Search among crystals of four elements for a specified maximum zone-centre phonon frequency without LO shift

We sought, among 13 crystals of four elements, a crystal with a maximum zone-centre phonon frequency without LO shift of 205.0 cm⁻¹, within 20.0 cm⁻¹. The maximum zone-centre phonon frequency without LO shift was calculated for one candidate at a time with PBE in CP2K. For all candidates, the mean atomic mass is available beforehand, as listed below.

<table>
<tr><th>candidate</th><th>structure</th><th>mean atomic mass (u)</th></tr>
<tr><td>Cd2HgSeS2</td><td>P3m1</td><td>94.8</td></tr>
<tr><td>Sr2NbSbO6</td><td>P4/mmm</td><td>48.6</td></tr>
<tr><td>ReMoTe2C2</td><td>P2/m</td><td>93.6</td></tr>
<tr><td>Cs2SnPbCl6</td><td>P4/mmm</td><td>80.4</td></tr>
<tr><td>Cd2WMoO8</td><td>P2</td><td>52.7</td></tr>
<tr><td>YScAlN3</td><td>Imm2</td><td>33.8</td></tr>
<tr><td>LiGaCdPt</td><td>F-43m</td><td>96.0</td></tr>
<tr><td>Hg4TeSeS2</td><td>P3m1</td><td>134.1</td></tr>
<tr><td>VGaSb4Se10</td><td>Cm</td><td>87.3</td></tr>
<tr><td>YGa2InN4</td><td>P-42m</td><td>49.9</td></tr>
<tr><td>ZnCdTeSe</td><td>R3m</td><td>96.1</td></tr>
<tr><td>ZnGeCS</td><td>Pmm2</td><td>45.5</td></tr>
<tr><td>AlIn2AsP2</td><td>P3m1</td><td>65.6</td></tr>
</table>

For crystals of four elements, earlier calculations indicate that the maximum zone-centre phonon frequency without LO shift is mostly lower where the mean atomic mass is higher. This relation informed the order in which candidates were examined.

We began with YGa2InN4, obtaining a maximum zone-centre phonon frequency without LO shift of 625.6 cm⁻¹.

Being above the target, this result points to a higher mean atomic mass. ZnCdTeSe, with 96.1 u, was therefore calculated next and gives 210.2 cm⁻¹.

This is the crystal sought, identified after two runs.